This section determines the biaxial strain in the (0001) plane at which MgZnO2 (P3m1) attains a minimum optical phonon frequency of 141.9 cm⁻¹, within 1.0 cm⁻¹, using PBE calculations carried out in the unnamed code. Calculations are available at -1.5, 0, +1.5 and +3 % and at no other settings.

The first run, at -1.5 %, gives 122.8 cm⁻¹. Since the first run sat at a limit of the range and undershot, the remaining candidates all lie on one side. Of these, 0 % comes next, with a result of 129.2 cm⁻¹.

According to a straight line through the two most recent results, the target lies at about +3.0 %. Since the nearest setting available is +3 %, the next run is made there and gives 142.4 cm⁻¹. With this result inside the tolerance, the search stops here, having taken three runs.

In the table below, the runs are listed once more, in the order in which they were performed.

\begin{tabular}{lr}
\hline
strain (\%) & min. optical phonon at Γ (cm⁻¹) \\
\hline
-1.5 & 122.8 \\
0 & 129.2 \\
3 & 142.4 \\
\hline
\end{tabular}